A crystal with a chosen refractive index from among crystals of four elements

The task is to find one of 10 crystals of four elements whose refractive index is 2.27, within 0.03. The refractive index is obtained from calculations with PBEsol in VASP, made for a single candidate at a time.

Earlier calculations provide the minimum direct gap for every candidate, as collected below.

| candidate | structure | minimum direct gap (eV) |
|---|---|---|
| NaLiMg2F6 | Amm2 | 6.908 |
| LuNbSi2O8 | I-4m2 | 2.991 |
| Li2SnBr4Cl2 | I4/mmm | 1.380 |
| ZnCdC2O6 | R-3 | 4.036 |
| ScAl2GaO6 | Imm2 | 2.647 |
| CaMgAl4O8 | F-43m | 4.689 |
| Cs3BiSbBr9 | P3m1 | 2.093 |
| Al2Ga3InN6 | P-4m2 | 1.480 |
| Al4CN2O | I-42m | 2.396 |
| YScGaN3 | P3m1 | 1.717 |

Earlier results for crystals of four elements show that those with a larger minimum direct gap mostly have a lower refractive index. This guides the choice among the candidates.

We begin with ScAl2GaO6, for which the calculation gives 2.07. Being too low, this points towards a smaller minimum direct gap. The candidate YScGaN3, with a minimum direct gap of 1.717 eV, gives 3.13. On a linear estimate from the last two results, the target corresponds to a minimum direct gap of roughly 2.472 eV. The closest remaining candidate is Al4CN2O, at 2.396 eV, which yields 2.26. The value lies within the tolerance, so this is the crystal the search was meant to find.